We search 10 crystals that contain gallium for one whose band gap equals 1.260 eV within 0.070 eV. Each candidate requires a calculation with PBE, carried out in VASP 6.6.1.

The mean atomic mass is already known for each candidate and is listed below.

```
candidate          mean atomic mass (u)
Al4GaP5 (I-4)                     33.25
AlGa2TlP4 (Pm)                    61.84
AlGaIn2P4 (P-4m2)                 56.28
Ga2InCuO4 (P-6m2)                 47.73
Ga2InAs3 (Imm2)                   79.84
Al3Ga3Sb4As2 (Pm)                 77.25
Sc2GaBN4 (Pm)                     28.31
Al2GaCo2Pt (Cmmm)                 72.77
GaCo2Sn (P4/mmm)                  76.57
AlGaCu2O4 (P2/m)                  35.97
```

Among crystals that contain gallium, a higher mean atomic mass has mostly been found together with a smaller band gap in earlier results. The search makes use of this.

The first candidate is Al2GaCo2Pt, and its band gap comes out as 0.000 eV. The result falls short of the target. The next candidate therefore has a lower mean atomic mass: Al4GaP5 (33.25 u), which gives 1.645 eV. A linear estimate from the last two results suggests a mean atomic mass of about 42.50 u. The closest remaining candidate is Ga2InCuO4, at 47.73 u, which yields 0.000 eV. From the last two results, a linear estimate places the target near a mean atomic mass of 36.64 u. AlGaCu2O4, with 35.97 u, is the nearest candidate left and gives 1.280 eV. The result falls within the tolerance, and the search among the crystals stops here after four runs.